# Finding the pressure that gives ZrHfN2 (P3m1) a chosen density

Using MACE with MACE-MPA-0, runs at several values of the pressure are made until the density of ZrHfN2 (P3m1) is within 0.020 g/cm³ of 10.585 g/cm³. Runs are available only at the following settings: 0, 3, 6 and 12 GPa.

At 0 GPa, the starting point, the result is 10.331 g/cm³. So far the result is too low. It is known that pressure raises the density, which points the search toward 3 GPa. That run gives 10.454 g/cm³.

From a straight line through the two latest results, the target should be reached at roughly 6.2 GPa. At 6 GPa, the nearest setting available, the result is 10.572 g/cm³. The result lies within the tolerance, and the search is finished.